## Search over thickness of a film with (110) faces for a given minimum direct gap of CdTe (zinc blende)

The aim is to find the thickness of a film with (110) faces at which the minimum direct gap of CdTe (zinc blende) reaches 1.73 eV, to within 0.04 eV. This is answered with r2SCAN calculations in VASP. Structural relaxation was carried out separately, with PBEsol, before the present calculations were run. The available runs are restricted to 4.6, 9.2, 13.8 and 18.4 Å.

A first calculation at 9.2 Å returns 1.93 eV. Too high so far. A second run, needed to establish the direction, is made at 4.6 Å and returns 2.40 eV. Since the value moved further from the target, the next run goes the other way, to 13.8 Å. The result is 1.73 eV. This is within tolerance of the target, so the search ends here.

A summary of the runs, in the order in which they were undertaken, is given in the following table.

\begin{tabular}{lr}
\hline
thickness (Å) & minimum direct gap (eV) \\
\hline
9.2 & 1.93 \\
4.6 & 2.40 \\
13.8 & 1.73 \\
\hline
\end{tabular}